For MgSiN2 (Pna2_1) we set out to find the biaxial strain in the (010) plane at which its volume per atom reaches 10.669 Å³, within 0.009 Å³, by calculation with PET-OMAD-S in UPET. The calculations could only be carried out at -0.5, 0, +0.5 and +1 %, so the answer has to be read from these settings.

The search opened with a run at +1 %, which gave 10.796 Å³. The value obtained so far was too high, and since stretching a crystal usually gives it more volume, the search moved to +0.5 %, which gave 10.734 Å³. A linear estimate from the latest two points places the target at roughly -0.02 %, and the run at the nearest setting, 0 %, returned 10.673 Å³. That is close enough to the target of 10.669 Å³, and no further runs were needed.